Finding the biaxial strain in the (0001) plane at which Y3Sc2AlN6 (P3m1) reaches a given density

Question: which biaxial strain in the (0001) plane gives Y3Sc2AlN6 (P3m1) a density of 5.29 g/cm³, to within 0.01 g/cm³? Runs with MACE at the MACE-MPA-0 level settle it. The calculations are limited to -3, -2, -1 and 0 %.

The run at 0 % comes first and gives 5.12 g/cm³.

-1 % is run next, because the value is too low and stretching a crystal usually lowers its density. It gives 5.20 g/cm³.

A straight line through the last two runs reaches the target near -2.1 %. The nearest available setting, -2 %, gives 5.28 g/cm³.

At -2 %, 5.28 g/cm³ meets the target of 5.29 g/cm³, after three runs.